We searched 10 crystals that contain potassium for one with a density of 5.2 g/cm³, to within 0.2 g/cm³. Candidates were calculated one after the other with PBEsol in the unnamed code.

The mean atomic mass of every candidate is known in advance and is listed below.

```
candidate    structure  mean atomic mass (u)
K2NaAlF6         Fm-3m                  24.2
KAgGeO3           C2/c                  44.6
K6MnO4          P6_3mc                  32.1
KAl4IO6         P6/mmm                  30.8
KAlGe           P4/nmm                  46.2
Rb2KTa2NbO9       P3m1                  53.9
K2TaVO6          Fm-3m                  40.6
KMgP            P4/nmm                  31.5
KAgO            I4/mmm                  54.3
KEuHfMoO6        F-43m                  56.1
```

Earlier results for crystals that contain potassium show that those with a higher mean atomic mass mostly have a higher density. We use this to guide the choice of candidates.

Starting with Rb2KTa2NbO9, we obtain a density of 6.9 g/cm³. Since the result is too high, we moved to a lower mean atomic mass and calculated KMgP (31.5 u), obtaining 2.1 g/cm³. A straight line through the last two results puts the target at a mean atomic mass of about 46.0 u. Of the candidates left, KAlGe comes nearest (46.2 u), and it gives 3.1 g/cm³. After three runs, the search was stopped without a match. Read together with the selection rule, the computed values point to a mean atomic mass between 46.2 u and 53.9 u, but none of the remaining candidates lies in that range. Of all results, that of Rb2KTa2NbO9 came closest, at 6.9 g/cm³.